The aim of this part is to find the biaxial strain in the (001) plane at which the band gap of SiGeO4 (Cmmm) reaches 5.62 eV, to within 0.04 eV, using GLLB-SC calculations in GPAW. Before these calculations, the structures of the crystals had been relaxed with a different method, PBEsol. Only the settings -3, -1.5, 0, +1.5 and +3 % were available for the runs.

At -3 %, the first calculation gives 5.89 eV. Run one used an end setting and came out too high. That leaves settings on one side only. Next is 0 %, which gives 5.37 eV. A straight line through the last two runs reaches the target at about -1.4 %, so the next run was made at the nearest available setting, -1.5 %, which gives 5.62 eV. That is within the tolerance, so this run concluded the search.